This section searches 11 crystals of three elements for a crystal with a minimum direct gap of 3.33 eV, allowing a deviation of 0.20 eV. Calculations with HSE06 in VASP 6.6.1 are carried out for one candidate after another. Before these calculations, the structures had been relaxed with PBEsol. Each candidate's mean atomic mass is known beforehand and appears in the following table.

```
candidate  structure  mean atomic mass (u)
Mg2TiO4        P-3m1                    23
BiVO4         I4_1/a                    54
GaIn4Sb5        Imm2                   114
Ge2SnSe3        P3m1                    83
Hf3SiO8         C2/m                    58
Al2GaSb3        P3m1                    81
Ba2SnS3        P-3m1                    82
TaVO5         P4/nmm                    45
La2TeO2       I4/mmm                    87
KFeSe2          C2/c                    63
Cd3Hg2Te5      I-4m2                   138
```

Among crystals of three elements, a higher mean atomic mass has mostly gone with a smaller minimum direct gap in earlier results, and the search makes use of this. The calculation for Ge2SnSe3, the first candidate, gives 0.38 eV. Since the result is below the target, a crystal with a lower mean atomic mass is chosen next. This is Mg2TiO4, whose mean atomic mass is 23 u, and its result is 6.04 eV. The last two results, joined by a straight line, indicate a mean atomic mass of about 52 u. The next candidate is therefore BiVO4, whose mean atomic mass of 54 u is closest, and the calculation gives 3.26 eV. That result is within the tolerance, so this is the crystal that was sought.